This section determines, by PBEsol calculations in VASP, the biaxial strain in the (001) plane that brings the density of states near the Fermi level of MnFeCo2Ni4 (Pmm2) to 1.086 states/eV per atom with a tolerance of 0.004 states/eV per atom. The available runs are restricted to -4.5, -3, -1.5 and 0 %.

The first run, at 0 %, gives 1.006 states/eV per atom. The first run was made at one end of the range of settings, and its value came out too low. Only settings on one side of it therefore remain, so -3 % was run next, giving 1.062 states/eV per atom. Fitting a straight line to the last two results puts the target at roughly -4.3 %. The closest setting that can be used is -4.5 %, and it gives 1.087 states/eV per atom. The result is within tolerance, which concludes the search.